Search over strain along [001] under uniaxial stress for a target volume per atom of CoNi3B2 (Fmm2)

The target is a volume per atom of 8.733 Å³ for CoNi3B2 (Fmm2), with a tolerance of 0.007 Å³. The setting varied is strain along [001] under uniaxial stress, and each point is calculated with PET-OMat-S in UPET. The accessible settings are limited to -2, -1, 0, +1 and +2 %.

The search begins at 0 %, with a result of 8.686 Å³. The search moves to +2 %, because the value is too low and stretching a crystal usually gives it more volume. The result there is 8.754 Å³. A straight line through the last two results puts the target near +1.4 %. We run the nearest available setting, +1 %, and get 8.719 Å³. Between the neighbouring settings +1 % and +2 %, the result crosses 8.733 Å³, but neither setting lands within the tolerance. The nearest result is 8.719 Å³, at +1 %. Interpolating linearly between the two gives about +1.4 % for the target.